Among 11 crystals of space group Cmmm, which has a net spin moment per atom of 1.16 μB, within 0.07 μB? To find out, we calculated the net spin moment per atom of one candidate at a time with PBEsol in Quantum ESPRESSO.

The table below gives the density of states near the Fermi level for each candidate, as obtained in earlier calculations.

```json
[
  {"candidate": "Mn4AlGaB4", "DOS within 0.2 eV of the Fermi level (states/eV per atom)": 0.563},
  {"candidate": "NbFe", "DOS within 0.2 eV of the Fermi level (states/eV per atom)": 0.790},
  {"candidate": "MnFePdPt", "DOS within 0.2 eV of the Fermi level (states/eV per atom)": 0.950},
  {"candidate": "TiVO4", "DOS within 0.2 eV of the Fermi level (states/eV per atom)": 0.461},
  {"candidate": "FeCo3", "DOS within 0.2 eV of the Fermi level (states/eV per atom)": 0.991},
  {"candidate": "VMnO4", "DOS within 0.2 eV of the Fermi level (states/eV per atom)": 0.477},
  {"candidate": "FeNiF4", "DOS within 0.2 eV of the Fermi level (states/eV per atom)": 0.635},
  {"candidate": "FeWMoB2", "DOS within 0.2 eV of the Fermi level (states/eV per atom)": 0.521},
  {"candidate": "MnAu5", "DOS within 0.2 eV of the Fermi level (states/eV per atom)": 0.379},
  {"candidate": "TaRuO4", "DOS within 0.2 eV of the Fermi level (states/eV per atom)": 0.641},
  {"candidate": "FeCuCl4", "DOS within 0.2 eV of the Fermi level (states/eV per atom)": 0.670}
]
```

Earlier results for crystals of space group Cmmm show that those with a higher density of states near the Fermi level mostly have a larger net spin moment per atom. We use this to guide the choice of candidates. We started with Mn4AlGaB4, which gives 0.15 μB. The value lies below the target. A crystal with a higher density of states near the Fermi level is therefore next: MnFePdPt, whose density of states near the Fermi level is 0.950 states/eV per atom. It gives 1.81 μB. The linear estimate based on the last two results is a density of states near the Fermi level of about 0.798 states/eV per atom. We therefore calculated NbFe, whose density of states near the Fermi level of 0.790 states/eV per atom is the closest among those left, and obtained 0.79 μB. We ended the search at this point. Both the values obtained so far and the rule used to pick candidates indicate that the wanted crystal should have a density of states near the Fermi level between 0.790 states/eV per atom and 0.950 states/eV per atom. No candidate left untried lies in this window. The nearest value came from NbFe (0.79 μB).